Which of the crystals that contain cobalt has the wanted density

Which of these 11 crystals that contain cobalt reaches a density of 9.6 g/cm³, to within 0.1 g/cm³? Candidates were calculated one by one, LAK in VASP.

The mean atomic mass of each candidate is already known:

| candidate | mean atomic mass (u) |
|---|---|
| CoB (CsCl type) | 34.87 |
| TiTa2Co9 (P4/mmm) | 78.35 |
| CoGe (P6/mmm) | 65.78 |
| CoAuAs2 (P-3m1) | 101.44 |
| CoPtO2 (R-3m) | 71.50 |
| CoPtRuSi6 (Imm2) | 58.18 |
| CoSn (NiAs type) | 88.82 |
| CoPdSiGe (P4mm) | 66.52 |
| CoIr2RuSi8 (P2/m) | 64.09 |
| MnCo2Si (Heusler) | 50.22 |
| FeCo (WC type) | 57.39 |

Previous results for crystals that contain cobalt say that a higher mean atomic mass mostly means a higher density, at least within this group. The search relies on that.

CoSn first: 8.4 g/cm³. The result is too low. CoAuAs2, whose mean atomic mass is 101.44 u and so higher, gives 9.6 g/cm³. That is close enough to 9.6 g/cm³ to be within the tolerance, so this crystal is the one sought.